At what biaxial strain in the (010) plane does the mean nearest-neighbour distance of Hf3C2N (C2/m) reach 2.3017 Å, within 0.0009 Å? Calculations with r2SCAN in VASP are used to answer this. Runs can be performed only at 0, +0.75, +1.5 and +2.25 %.

Starting at 0 %, one obtains 2.2845 Å.

It is known that stretching a crystal usually moves its atoms apart. With the current value too low, the appropriate next setting is therefore +1.5 %, giving 2.2971 Å.

The straight line through the two most recent results meets the target at about +2.05 %. The nearest possible setting is +2.25 %, and it gives 2.3020 Å.

The result meets the target within the tolerance, and the search stops here, after three runs.